At which thickness of a film with (010) faces does YGe (Cmcm) have a mean nearest-neighbour distance of 2.817 Å, within 0.001 Å? The calculations below, done with SevenNet-l3i5 in SevenNet 0.13.0, answer this. The available settings for runs are 5.4, 10.8, 16.1 and 21.5 Å, and no others.

Starting at 21.5 Å gives 2.831 Å. With the first run at the limit of the range giving a value that was too high, every remaining setting lies on one side of it. Next in line was 16.1 Å, which gave 2.827 Å. Since the last step helped but not enough, the next setting is 10.8 Å, which gives 2.822 Å. Right direction, too short a step. Going further, to 5.4 Å, gives 2.817 Å. The result is within the tolerance. The search is finished after four runs.

Below is each run mentioned so far, in the sequence in which it was carried out.

```
thickness (Å),mean nearest-neighbour distance (Å)
21.5,2.831
16.1,2.827
10.8,2.822
5.4,2.817
```